### Search among crystals of space group Cm for a prescribed maximum zone-centre phonon frequency without LO shift

Target: a maximum zone-centre phonon frequency without LO shift of 272 cm⁻¹ within 30 cm⁻¹, among 17 crystals of space group Cm. Each candidate was calculated individually with PBEsol using VASP. The volume per atom of each candidate, taken from earlier calculations, is listed below.

| candidate | volume per atom (Å³) |
|---|---|
| Mg2ZnCdS4 | 22.21 |
| In4SbAsP2 | 28.28 |
| CaMg2CdS4 | 24.90 |
| Ga4InP5 | 21.05 |
| Al2GaAs2P | 21.98 |
| Zn3CdSe4 | 23.84 |
| Al2GaInN4 | 11.88 |
| KPH2SO3 | 14.14 |
| Al2Se2S | 23.40 |
| Ga5SbAs2P2 | 22.61 |
| Al2SiGeO7 | 10.50 |
| Ag2HgSiTe3S | 28.14 |
| Cu2HgSiTe3S | 25.04 |
| Hg4TeSeS2 | 28.55 |
| Au2HgSiTe3S | 27.52 |
| CaMg2ZnCd2Se6 | 27.48 |
| Si2Ge3Sn | 23.69 |

Earlier results for crystals of space group Cm show that those with a larger volume per atom mostly have a lower maximum zone-centre phonon frequency without LO shift. This trend guided the choice of candidates. The search starts with KPH2SO3, which gives 2271 cm⁻¹. To lower the result, a candidate with a larger volume per atom was selected: Hg4TeSeS2, with 28.55 Å³. It gives 254 cm⁻¹. This crystal is the one sought, and the search ends after two runs.